### Finding the biaxial strain in the (001) plane that gives NaPN2 (I-42d) a target effective electron mass

For NaPN2 (I-42d), I searched for the biaxial strain in the (001) plane that brings the effective electron mass to 0.879 mₑ ± 0.008 mₑ. All runs used PBEsol in VASP. The available settings are limited to -2.4, -1.6, -0.8 and 0 %, and I have no runs at any other value.

I started at -1.6 % and obtained 0.766 mₑ. With the value too low and only one run done, I chose 0 % as a probe. It gave 0.882 mₑ. The result lies within the tolerance of the target, so no further runs are needed.